# Finding a target change in volume per atom among point defects in crystals that contain nitrogen

Among 12 point defects in crystals that contain nitrogen, we look for one whose change in volume per atom equals −1.85 % within 0.20 %. UPET calculates the change in volume per atom at the PET-OMAD-S level for one candidate at a time. The table below lists the distance to the site's neighbours of each candidate from earlier calculations.

<table>
<tr><th>candidate</th><th>crystal structure</th><th>defect</th><th>mean distance to neighbours (Å)</th></tr>
<tr><td>Ta2W2CN3</td><td>P3m1</td><td>Se-doped, cell of 32 atoms</td><td>2.40</td></tr>
<tr><td>Sc3AlInN5</td><td>I4mm</td><td>10% C</td><td>2.28</td></tr>
<tr><td>Ga4InN5</td><td>R3m</td><td>Si-doped, cell of 30 atoms</td><td>1.80</td></tr>
<tr><td>ZrN</td><td>rock salt</td><td>3.7% Li</td><td>2.28</td></tr>
<tr><td>Zr2Hf5N7</td><td>R-3m</td><td>20% Pb</td><td>3.08</td></tr>
<tr><td>NbMo2CN2</td><td>P-6m2</td><td>O-doped, cell of 24 atoms</td><td>2.21</td></tr>
<tr><td>Zr2Hf3N5</td><td>R-3m</td><td>O-doped, cell of 30 atoms</td><td>2.34</td></tr>
<tr><td>Al3Ga2InN6</td><td>Cm</td><td>Si-doped, cell of 24 atoms</td><td>1.79</td></tr>
<tr><td>Ti2CN</td><td>C2/m</td><td>25% O</td><td>2.18</td></tr>
<tr><td>TaMoN2</td><td>P3m1</td><td>O-doped, cell of 32 atoms</td><td>2.25</td></tr>
<tr><td>Sc4Ga2InN7</td><td>I4mm</td><td>7.14% O</td><td>2.29</td></tr>
<tr><td>Sc2AlN3</td><td>Immm</td><td>Ti-doped, cell of 30 atoms</td><td>2.12</td></tr>
</table>

Among point defects in crystals that contain nitrogen, those with a larger distance to the site's neighbours mostly have a larger change in volume per atom, according to earlier results. We use this to choose the next candidate.

1. The first candidate is Si-doped Ga4InN5, with a change in volume per atom of −1.05 %.
2. Too high. The next choice is Si-doped Al3Ga2InN6, with a smaller distance to the site's neighbours of 1.79 Å, and it returns −1.85 %.

This crystal meets the target of −1.85 %, so the search ends after two runs.